From 10 crystals of space group R3m, a crystal is to be identified whose elastic constant C44 is 18.21 GPa, within 0.20 GPa. The elastic constant C44 is obtained one candidate at a time from GFN1-xTB calculations in tblite. For each candidate, the volume per atom has already been calculated. The values are as follows.

```
candidate,volume per atom (Å³)
Ga5SbAs2P2,24.275
Si2PbN4,10.774
Si3Ge6Sn5,26.689
Si3Ge2Sn3,26.450
AlGa4As4P,23.201
Al5As4P,21.581
Si5Ge2Pb,24.710
Al2Ga3As4P,22.778
Si6GeSn3,24.826
Si3Ge3SnC,20.332
```

The choice is guided by earlier results for crystals of space group R3m: where the volume per atom is larger, the elastic constant C44 mostly takes a smaller value.

The search begins with Si3Ge2Sn3. Its elastic constant C44 is calculated to be 21.76 GPa. As the value exceeds the target, the next candidate should have a larger volume per atom. This is Si3Ge6Sn5, at 26.689 Å³, which gives 18.17 GPa. At 18.17 GPa, the result for Si3Ge6Sn5 meets the target of 18.21 GPa, and the search is complete after two runs.